Our target is a Debye temperature of 675 K, with a tolerance of 8 K, somewhere among 15 crystals of space group P4/mmm that contain oxygen. We calculate the candidates one by one with MACE-MPA-0 in MACE.

Earlier calculations give the volume per atom of each candidate, listed in the table below.

| candidate | volume per atom (Å³) |
|---|---|
| SrNb2PbO6 | 13.7 |
| Sr2AlBiO6 | 13.5 |
| Ba2TaFeO6 | 13.9 |
| CaHfAl2O6 | 10.0 |
| TiAlBi2O6 | 11.8 |
| SrCdO2 | 15.6 |
| La3Al2FeO9 | 11.5 |
| Ba4ZrHf2TiO12 | 14.6 |
| ZrHfPb2O6 | 14.6 |
| SrAl2PbO6 | 11.3 |
| BaSnSO2 | 18.6 |
| BaSn2PbO6 | 14.3 |
| SrSn2PbO6 | 13.9 |
| La2NiSiO6 | 11.4 |
| CaSn2PbO6 | 13.7 |

Among crystals of space group P4/mmm that contain oxygen, a larger volume per atom has mostly gone with a lower Debye temperature in earlier results, and the search uses this to choose the next candidate.

Our first calculation, for ZrHfPb2O6, gives a Debye temperature of 408 K. Since the value is too low, we pick SrAl2PbO6, whose volume per atom is smaller at 11.3 Å³. The calculation gives 447 K. The target lies above this result, so the search continues with CaHfAl2O6, which has a smaller volume per atom of 10.0 Å³. It yields 671 K. Since this matches 675 K within the tolerance, the search ends with this crystal.